The question is at which biaxial strain in the (0001) plane the density of TiGeC2 (P6_3mc) reaches 4.62 g/cm³, within 0.01 g/cm³. We answer it with PBEsol calculations in CP2K. We can only run the calculation at a fixed set of settings, namely -0.8, 0, +0.8 and +1.6 %.

At 0 %, the first calculation comes out at 4.74 g/cm³.
The current value is too high. It is known that stretching a crystal usually lowers its density. Following that, the next setting is +0.8 %, with a result of 4.68 g/cm³.
A linear estimate from the last two points puts the target near +1.60 %. So we go to +1.6 %, the closest available setting, and get 4.63 g/cm³.
This result is within the tolerance, which ends the search.